This section searches 14 crystals of space group P6_3mc for a crystal with a minimum direct gap of 2.202 eV, allowing a deviation of 0.100 eV. Calculations with GLLB-SC in GPAW 26.7.0 are carried out for one candidate after another. Before these calculations, the structures had been relaxed with r2SCAN.

The table lists each candidate together with its mean atomic mass, which is already known.

| candidate | mean atomic mass (u) |
|---|---|
| Si2PbC3 | 49.90 |
| Cd4HgSe5 | 104.51 |
| SiSn | 73.40 |
| K6ZnSe4 | 55.99 |
| Al2BN3 | 17.80 |
| Si2GeC3 | 27.47 |
| ZnSe | 72.18 |
| ZnHgS2 | 82.52 |
| ZnS | 48.72 |
| Ga2InN3 | 49.38 |
| CsTaS3 | 82.01 |
| TiSiC2 | 24.99 |
| CdPbSe2 | 119.39 |
| ZnTe | 96.49 |

Among crystals of space group P6_3mc, a higher mean atomic mass has mostly gone with a smaller minimum direct gap in earlier results, and the search makes use of this.

For the first candidate, Ga2InN3, the calculated minimum direct gap is 1.386 eV. The value falls short of the target. The next choice is Si2GeC3, which has a lower mean atomic mass of 27.47 u, and the calculation gives 4.273 eV. Drawing a straight line through the two most recent results points to a mean atomic mass near 43.19 u. Among the crystals left, ZnS, at 48.72 u, is nearest, and its result is 3.694 eV. The interval from 48.72 u to 49.38 u is where, according to the results and the guiding rule, the mean atomic mass of the wanted crystal should lie. None of the candidates not yet computed falls inside it, and the search therefore ended without a result. Its closest approach was Ga2InN3, at 1.386 eV.